**Identification of a crystal with a specified maximum zone-centre phonon frequency without LO shift among crystals of three elements**

The objective was a maximum zone-centre phonon frequency without LO shift of 334.7 cm⁻¹, within 30.0 cm⁻¹, from one of 14 crystals of three elements. Candidates were calculated one after another in MACE with MACE-MPA-0. The table below records the volume per atom of each candidate, as obtained in earlier calculations.

| candidate | structure | volume per atom (Å³) |
|---|---|---|
| W2MoN3 | Immm | 10.61 |
| Hf2SiN4 | spinel | 11.55 |
| GaIn3N4 | P3m1 | 15.07 |
| CoNiB | Fmmm | 8.68 |
| Li2InPd | F-43m | 16.58 |
| Al4CuPt | P4/mmm | 17.11 |
| Hf6CO | P312 | 17.71 |
| HfAu4S4 | I-42m | 22.96 |
| BaRuO3 | cubic perovskite | 13.42 |
| InAgSb2 | P-6m2 | 27.24 |
| ZnSiO3 | Cm | 10.46 |
| Mg4SnO5 | R-3m | 10.91 |
| LaScN2 | P4/mmm | 15.51 |
| Th2Au3Pt | P-6m2 | 22.73 |

Earlier results for crystals of three elements showed that those with a larger volume per atom mostly had a lower maximum zone-centre phonon frequency without LO shift. This trend was used to choose the next candidate.

The search started with ZnSiO3, which gave 989.7 cm⁻¹. Since the value exceeded the target, InAgSb2 was chosen for its larger volume per atom of 27.24 Å³. The result was 130.2 cm⁻¹. By linear estimate, the target corresponded to a volume per atom of about 23.25 Å³. HfAu4S4 was the closest remaining match at 22.96 Å³ and gave 297.8 cm⁻¹. The last two results, joined by a straight line, indicated a volume per atom of roughly 22.02 Å³. The next candidate was Th2Au3Pt (22.73 Å³), giving 138.6 cm⁻¹. Th2Au3Pt did not follow the rule of thumb: its result moved away from the target. The volume per atom alone was therefore not decisive, and further candidates were calculated. Since the value fell short of the target, Al4CuPt was chosen for its smaller volume per atom of 17.11 Å³. The result was 334.8 cm⁻¹. This crystal satisfied the criterion, and the search was closed.